**Finding the biaxial strain in the (0001) plane at which MgZn3O4 (P3m1) has a desired strain normal to the plane**

This study addressed the biaxial strain in the (0001) plane required for a strain normal to the plane of 1.312 % in MgZn3O4 (P3m1), within 0.300 %. The strain normal to the plane was calculated with PET-MAD-S 1.6 using UPET 0.3.1. Only the settings -3, -1.5, +1.5 and +3 % were available for the calculations.

The first run, at +1.5 %, gave -1.649 %.

The result was too low, so the next setting was taken on the side indicated by the relation that a crystal that is stretched in a plane usually gets thinner across it. -3 % was then calculated, giving 2.930 %.

A straight line through the last two runs reached the target at about -1.4 %. The nearest available setting, -1.5 %, gave 1.506 %.

The result was accordingly accepted as matching the target of 1.312 %, and the search was stopped.